Screening crystals that contain oxygen by band gap

The search is among 9 crystals that contain oxygen. The target is a band gap of 3.244 eV, within 0.100 eV. Calculations are made singly, with HSE06@PBE in GPAW. Relaxation of the structures was done beforehand, with PBEsol. The mean atomic mass of each candidate is available beforehand. It is shown here.

| candidate | structure | mean atomic mass (u) |
|---|---|---|
| ZrHfSn2O6 | P4/mmm | 60 |
| SnC2O6 | C222 | 27 |
| NaSr2IO6 | Fm-3m | 42 |
| SrCO3 | Pnma | 30 |
| SbO2 | C2/c | 51 |
| Sr4S3O | Pm-3m | 58 |
| NbAgSO2 | Ima2 | 53 |
| HfHgO3 | R32 | 85 |
| KZn2BCl2O3 | R32 | 33 |

Among crystals that contain oxygen, a higher mean atomic mass has mostly been found together with a smaller band gap. The choice of candidates is guided by this.

First, ZrHfSn2O6 is calculated. The result is 2.744 eV.

This is too low. So a crystal with a lower mean atomic mass is taken next: NbAgSO2, with 53 u. It gives 2.376 eV.

Against the rule of thumb, NbAgSO2 led away from the target. Clearly, the mean atomic mass does not decide everything. Further candidates are tried. Since the value is too low, the next candidate should have a lower mean atomic mass. NaSr2IO6, with 42 u, gives 4.422 eV.

The last two results are joined by a straight line. It meets the target near a mean atomic mass of 48 u. So SbO2 is taken, at 51 u, and gives 3.301 eV.

The target of 3.244 eV is met by this crystal. The search stops here.